## A numerical search through crystals of space group P4/mmm for a wanted formation energy

Which of 11 crystals of space group P4/mmm has a formation energy of -2.153 eV/atom, within 0.100 eV/atom? I calculate the formation energy candidate by candidate with r2SCAN+rVV10 in the unnamed code. From earlier calculations I already have the mean nearest-neighbour distance for every candidate:

| candidate | mean nearest-neighbour distance (Å) |
|---|---|
| Sr2NbPbO6 | 2.2059 |
| SrYFe2O5 | 2.0890 |
| Mg2ZnCdO4 | 2.1918 |
| AlGa4Co5 | 2.4507 |
| Ba2TaInO6 | 2.1756 |
| K2PtCl4 | 2.5629 |
| ZrHfPb2O6 | 2.2340 |
| HfGe2SnO6 | 2.1711 |
| Al3Co | 2.5163 |
| Cd4Te2SeS | 2.9049 |
| In2Ni | 2.6571 |

Earlier results for crystals of space group P4/mmm show that those with a larger mean nearest-neighbour distance mostly have a higher formation energy. I use this to guide the choice of the next candidate.

I start with SrYFe2O5. Its formation energy comes out as -2.571 eV/atom. The value is below the target. I move to Mg2ZnCdO4, whose mean nearest-neighbour distance is larger (2.1918 Å), and obtain -2.113 eV/atom. That matches the target of -2.153 eV/atom within the tolerance, and I stop after two runs.